Target: mean nearest-neighbour distance of FeRuBi2O6 (R3) at 2.065 Å ± 0.001 Å. Variable: biaxial strain in the (11-20) plane. Method PBEsol, program VASP. Runs are available only at -3, -2, -1 and 0 %.

Start at 0 %. Result: 2.069 Å.
The result is too high, and stretching a crystal usually moves its atoms apart. That points to -1 %, which was run next and gives 2.063 Å.
Search ends without a match. The target, 2.065 Å, falls between the results for the adjacent settings -1 % and 0 %, and both miss the tolerance. -1 % comes closest with 2.063 Å. A straight line between them crosses the target near -0.7 %.